Using r2SCAN+rVV10 in VASP 6.6.1, we look for the strain along [001] under uniaxial stress that gives WMoSn2Se8 (Imm2) a density of 6.880 g/cm³, within 0.007 g/cm³. Calculations are available only at the following settings: -2.4, -1.2, 0 and +2.4 %.

Starting at +2.4 %, we find 6.785 g/cm³. It helps here to recall that stretching a crystal usually lowers its density. The value obtained so far is too low, so the next run uses -1.2 %, on the side this indicates, and yields 6.897 g/cm³. The results at -1.2 % and +2.4 % now bracket the target. A run at 0 %, between them, gives 6.860 g/cm³. Here the search finds no suitable setting. The target of 6.880 g/cm³ falls between the results for -1.2 % and 0 %, yet both miss it by more than the tolerance. The best available choice is -1.2 %, with 6.897 g/cm³. Linear interpolation between the two results suggests the target would be met at about -0.6 %.

Taken together, the runs just described form the sequence shown in the table below.

```
strain (%)  density (g/cm³)
2.4                   6.785
-1.2                  6.897
0                     6.860
```